For ZrN (rock salt) I look for the pressure that brings the transverse speed of sound to 4.706 km/s, give or take 0.010 km/s, using PBEsol in VASP. The settings available to me are 0, 2.5, 5 and 10 GPa, and no others.

I start at 0 GPa, which gives 4.620 km/s. With the first run at an end of the range and its value too low, only settings on one side remain. I tried 2.5 GPa and got 4.650 km/s.

From a straight line through the last two runs the target should lie at about 7.2 GPa. At 5 GPa, the closest I can use, I get 4.679 km/s. Still short of the target in the same direction, so next is 10 GPa. Result: 4.732 km/s. Neither 5 GPa nor 10 GPa gets within the tolerance of the target, although 4.706 km/s lies between their results and no setting lies between them. I record 10 GPa as closest, at 4.732 km/s. By linear interpolation, 4.706 km/s would be reached at about 7.5 GPa.